The aim of this part of the work was to locate the pressure for which the volume per atom of Si3Ge2Sn3 (R3m) equals 25.724 Å³ within a tolerance of 0.040 Å³. The calculations were carried out with GFN1-xTB in tblite. Since runs are possible only at 0, 0.5, 1, 1.5 and 2 GPa, the answer is restricted to these values.

We began at 0 GPa, where the calculation yields 26.478 Å³. It is known that pressure lowers the volume per atom. As the current result was too high, this pointed to 1 GPa as the next setting, and the run there gave 26.079 Å³. Drawing a straight line through the last two points suggests that the target is reached at roughly 1.89 GPa. At the nearest available setting, 2 GPa, the calculation yields 25.700 Å³. This is close enough to the target of 25.724 Å³ to fall within the tolerance, which ended the search.